**Biaxial strain in the (001) plane required for a given minimum direct gap in YNbO4 (P2_1/c)**

For YNbO4 (P2_1/c), the biaxial strain in the (001) plane is varied until the minimum direct gap comes to 2.109 eV within 0.007 eV. Method: PBE, program: SIESTA 5.4.2. The calculations used structures previously relaxed with r2SCAN. The available settings are limited to -1.2, 0, +1.2 and +2.4 %.

A first run at −1.2 % gives 2.059 eV.

Since the first run, at the outermost setting, came out too low, the search is confined to the settings on one side of it. The next run, at 0 %, gave 2.093 eV.

The last step went the right way but not far enough, so +1.2 % is tried next. It gives 2.128 eV.

The results for the neighbouring settings 0 % and +1.2 % enclose the target of 2.109 eV, but neither lies within the tolerance, so no suitable setting was found. The nearer of the two is 0 %, which gave 2.093 eV. Interpolating linearly, the target is reached at about +0.5 %.